**Searching crystals of the WC type for a target mean nearest-neighbour distance**

Among 10 crystals of the WC type, we want one whose mean nearest-neighbour distance comes to 2.603 Å, within 0.020 Å. Calculations run one candidate at a time with r2SCAN+rVV10 in VASP 6.6.1. We already have the mean atomic mass for all candidates, as listed below.

| candidate | mean atomic mass (u) |
|---|---|
| TiS | 39.96 |
| NbN | 53.46 |
| CdS | 72.23 |
| VSe | 64.96 |
| TiO | 31.93 |
| MoN | 54.98 |
| TiCo | 53.40 |
| LuZr | 133.10 |
| BP | 20.89 |
| MoC | 53.98 |

Among crystals of the WC type, a higher mean atomic mass has mostly gone with a larger mean nearest-neighbour distance in earlier results. We use that to guide the choice.

Our first calculation is for MoN and gives 2.179 Å. Below the target. CdS has a higher mean atomic mass, 72.23 u, and gives 2.754 Å. From a straight line through the last two results, the target lies at a mean atomic mass of about 67.70 u. The best match left is VSe, with 64.96 u, and it gives 2.504 Å. We are closing this search with no hit. Judging by the results so far and the rule we searched by, the mean atomic mass of the wanted crystal should lie between 64.96 u and 72.23 u. None of the untried candidates has a mean atomic mass in that interval. The closest was VSe, with 2.504 Å.